For SrTiO3 (cubic perovskite), the uniaxial stress should be 8.1 GPa, within 0.8 GPa. Which strain along [111] under uniaxial stress gives this? PBEsol calculations in GPAW are used to find out. We can run the calculation at -3, -1.5, +1.5 and +3 % only.

At -1.5 %, the first run gives -4.3 GPa.

The current value is too low. Physics tells us that more stretching needs more tensile stress. This points to +3 %, which gives 8.0 GPa.

This is within the tolerance of the target value. We stop here after two runs.